This section searches 8 crystals of space group Pm-3n for a formation energy of −0.3573 eV/atom within 0.0100 eV/atom. Each candidate is calculated in turn with r2SCAN+SOC in the unnamed code.

Earlier calculations give the mean nearest-neighbour distance of each candidate, as the following table lists.

| candidate | mean nearest-neighbour distance (Å) |
|---|---|
| IrMo3 | 2.557 |
| Ti3Ir | 2.570 |
| GaRe3 | 2.516 |
| Nb3Ga | 2.658 |
| GaMo3 | 2.543 |
| RhMo3 | 2.551 |
| Ti3Pd | 2.594 |
| Ti3Cu | 2.559 |

Earlier results for crystals of space group Pm-3n show that those with a larger mean nearest-neighbour distance mostly have a lower formation energy. This guides the choice of candidates.

The search starts at Ti3Cu, whose formation energy is −0.0600 eV/atom.

This is too high, so we turn to a crystal with a larger mean nearest-neighbour distance: Ti3Pd, with 2.594 Å, which gives −0.3505 eV/atom.

This crystal meets the target of −0.3573 eV/atom, and the search stops.